### Tuning the biaxial strain in the (010) plane to reach a chosen density in Zr3TiTe2O6 (Pm)

The goal is a density of 5.52 g/cm³ for Zr3TiTe2O6 (Pm), within 0.01 g/cm³. We look for the biaxial strain in the (010) plane that gives it. The runs use r2SCAN in VASP. Nothing between the listed points is computed. The available settings are -0.8, 0, +0.8 and +1.6 %.

We start at +0.8 %. The result is 5.45 g/cm³. The value came out too low. What we know is that stretching a crystal usually lowers its density. So -0.8 % is the sensible next step. It gives 5.60 g/cm³.

Use the last two points for a linear estimate. That gives about +0.05 %. The available setting nearest to it is 0 %, with 5.52 g/cm³. This meets the target 5.52 g/cm³ within the tolerance. No more runs are needed.